Which of 8 crystals of space group P2_1/c has a Young's modulus of 78.59 GPa, within 7.00 GPa? To find out, the Young's modulus was calculated for one candidate after another with r2SCAN in the unnamed code.

Earlier calculations give the formation energy for every candidate, as shown in the following table.

| candidate | formation energy (eV/atom) |
|---|---|
| CdP4 | -0.143 |
| ZrO2 | -3.747 |
| HfSe2 | -1.395 |
| ZnP4 | -0.149 |
| HgP4 | 0.014 |
| HfGeO4 | -2.712 |
| HfO2 | -3.802 |
| La2YScO6 | -3.793 |

In earlier results for crystals of space group P2_1/c, the formation energy and the Young's modulus mostly move in opposite directions, with a higher formation energy going with a lower Young's modulus, and this guided the choice. For the first candidate, ZrO2, the Young's modulus is 237.40 GPa. As this is too high, a crystal with a higher formation energy was needed, and ZnP4, at -0.149 eV/atom, gives 101.54 GPa. The value is above the target, so the next candidate has a higher formation energy. This is HgP4 (0.014 eV/atom), which gives 56.50 GPa. As this is too low, a crystal with a lower formation energy was needed, and CdP4, at -0.143 eV/atom, gives 83.19 GPa. The result is within the tolerance of the target, which means this is the crystal being looked for. The search took four runs.